### Searching crystals of space group F-43m for a chosen formation energy

A formation energy of -0.8073 eV/atom, within 0.1000 eV/atom, is wanted from one of 16 crystals of space group F-43m. Calculations with PBE in Quantum ESPRESSO 7.5 test the candidates one after another. The table gives the known mean atomic mass of each candidate.

| candidate | mean atomic mass (u) |
|---|---|
| GaNiCuAu | 97 |
| SiSnSe4 | 77 |
| SiGe5N8 | 36 |
| MgZnAl4O8 | 23 |
| Cu2AuSn | 111 |
| Li2AgSn | 60 |
| ZnSO4 | 27 |
| MnFe4CoO8 | 33 |
| NbNiCu2 | 70 |
| Li4NiF7 | 18 |
| SrCaHfAlO6 | 43 |
| AlNiCuRu | 63 |
| CsKTeCl6 | 57 |
| Cu2AgSn | 88 |
| MgZnIn4N4F4 | 49 |
| AlNiCuRh | 63 |

For crystals of space group F-43m, earlier results show that a higher mean atomic mass mostly goes with a higher formation energy. This guides the choice.

1. Starting with GaNiCuAu, we obtain -0.1140 eV/atom.
2. Since the value is too high, the next candidate has a lower mean atomic mass. That is SiSnSe4, with 77 u. Its result is 0.2275 eV/atom.
3. The result for SiSnSe4 moved away from the target, against the rule of thumb. So mean atomic mass is not all that counts. The search goes on. We need to come down, so we choose MgZnIn4N4F4, whose mean atomic mass is lower, at 49 u. This gives -0.7865 eV/atom.

This is the crystal we looked for.